For LaAg2 (Imma), we searched for the biaxial strain in the (010) plane yielding a mean nearest-neighbour distance of 2.9808 Å within 0.0020 Å, with each run calculated at the r2SCAN level in the unnamed plane-wave code. Runs can be carried out only at 0, +1, +2 and +3 %, with no intermediate settings.

A first calculation at +1 % gives a value of 2.9633 Å. With the current value too low, the choice of the next setting follows from the fact that stretching a crystal usually moves its atoms apart. Accordingly, +2 % is calculated next and yields 2.9806 Å. This agrees with the target of 2.9808 Å within the tolerance, and the search therefore ends here.